### Screening of crystals of space group R3m that contain tellurium for a target formation energy

A formation energy of -0.466 eV/atom, within 0.030 eV/atom, is the target for a search among 13 crystals of space group R3m that contain tellurium. Each candidate is calculated in turn with r2SCAN in the unnamed plane-wave code. Each candidate is listed below with its known mean atomic mass.

| candidate | mean atomic mass (u) |
|---|---|
| MgCd4Te3Se2 | 101.47 |
| GeSn4Te2S3 | 89.88 |
| Hg5TeSeS3 | 130.57 |
| Cd5TeSeS3 | 86.48 |
| HfTeS | 112.72 |
| Mg2ZnCd2Te5 | 97.68 |
| HgZnTe2 | 130.29 |
| Re3WTe4S4 | 115.09 |
| Zn5TeSeS3 | 62.97 |
| NbTeS | 84.19 |
| GaHgSbTe | 129.92 |
| Zn2CdHgTe4 | 119.27 |
| MgZn2Cd2Te5 | 101.79 |

The choice is guided by earlier results for crystals of space group R3m that contain tellurium, in which a higher mean atomic mass mostly came with a higher formation energy.

The search starts with MgZn2Cd2Te5, which gives -0.642 eV/atom. As the last value lies below the target, Re3WTe4S4, with a higher mean atomic mass of 115.09 u, follows. It yields -0.484 eV/atom. The crystal sought is thereby found, and no further candidates are examined.